# Minimum direct gap across crystals of space group R3m and the search for a target value

Using r2SCAN in VASP, the minimum direct gap of 10 crystals of space group R3m is calculated one at a time until one comes to 1.068 eV, within 0.100 eV. The structures used here come from an earlier relaxation with PBEsol, not with the method used for these values. Below, each candidate is listed with its mean atomic mass, which was known beforehand.

```
candidate    mean atomic mass (u)
In5As4P                     90.48
Na2Li2SO                    17.99
KSe3I                       80.58
AlGa4P5                     46.07
MgAlGa3CdO8                 35.78
Cd3Hg2SeS4                  94.56
Sc2Zn2CdO6                  39.01
ScAlN2                      24.99
Cd2Pb3SeS4                 105.36
ScBAsP                      40.42
```

For crystals of space group R3m, earlier results suggest that the mean atomic mass and the minimum direct gap mostly move in opposite directions: a higher mean atomic mass tends to mean a smaller minimum direct gap. I chose the candidates with this in mind. First came Cd3Hg2SeS4. Its minimum direct gap came out at 0.276 eV. That is too low, so the next candidate has a lower mean atomic mass: In5As4P, with 90.48 u. It gave 0.277 eV. The value is too low, so the next choice was AlGa4P5, whose mean atomic mass is lower at 46.07 u. It came out at 2.203 eV. Drawing a straight line through the last two results, the target should lie near a mean atomic mass of 72.24 u. The closest remaining candidate is KSe3I (80.58 u), which gave 1.162 eV. Since that is close enough to 1.068 eV, this crystal is the one the search was meant to find, and the search ends after four runs.